Which of these 15 crystals of space group Imm2 has a mean nearest-neighbour distance of 2.050 Å, within 0.030 Å? The mean nearest-neighbour distance is calculated with SevenNet-0 in SevenNet 0.13.0, one candidate at a time.

The mean atomic mass is already known for every candidate and is listed below.

| candidate | mean atomic mass (u) |
|---|---|
| Cd3Cu4O7 | 50 |
| SrLaBi | 145 |
| HfTiRuN3 | 62 |
| Ga3PN2 | 45 |
| ZrSi4Ge5 | 57 |
| TiRuGe2O8 | 35 |
| Ga3As2N | 62 |
| AlGa4PN4 | 39 |
| AlGa4As5 | 68 |
| IrRu3 | 124 |
| Si3GeSn2 | 66 |
| Nb2AsP | 73 |
| ZrTi2TaVN5 | 49 |
| SiGe5 | 65 |
| HfSiGeSnO8 | 44 |

The choice is guided by earlier results for crystals of space group Imm2, where the mean nearest-neighbour distance is mostly larger when the mean atomic mass is higher.

First up is Ga3As2N. Its mean nearest-neighbour distance comes out at 2.181 Å. Since that is too high, we pick ZrTi2TaVN5, whose mean atomic mass is lower at 49 u. Its result is 2.147 Å. Too high. We move to a lower mean atomic mass and try AlGa4PN4 (39 u), which gives 2.007 Å. A linear estimate from the last two results points to a mean atomic mass of about 42 u. The closest remaining candidate is HfSiGeSnO8, at 44 u, and it gives 1.878 Å. With HfSiGeSnO8, the result moved away from the target instead of toward it. The mean atomic mass isn't all that counts, so we go on with the search. Since that is too low, we pick Ga3PN2, whose mean atomic mass is higher at 45 u. Its result is 2.058 Å. This is the crystal the search was after, found after five runs.